This section determines, by PBE calculations in the unnamed code, the share of Zr replaced by Hf that brings the Young's modulus of ZrTaN2 (P-6m2) to 424.23 GPa with a tolerance of 2.00 GPa. It should be borne in mind that the workflow permits runs at 0, 33.3, 66.7 and 100 % alone.

Run one is made at 100 % and gives 436.91 GPa. Next is 66.7 %, which gives 427.73 GPa. It was chosen because the first run, at an extreme of the range, gave a value above the target, so only one side of the range was left to search.

The step helped but fell short, and so 33.3 %, beyond it, is tried next. It gives 419.21 GPa. Between the adjacent settings 33.3 % and 66.7 % the result crosses 424.23 GPa, but neither result is within tolerance, so no available setting qualifies. The closest is 66.7 % (427.73 GPa). Interpolating linearly between them gives an estimate of about 53 %.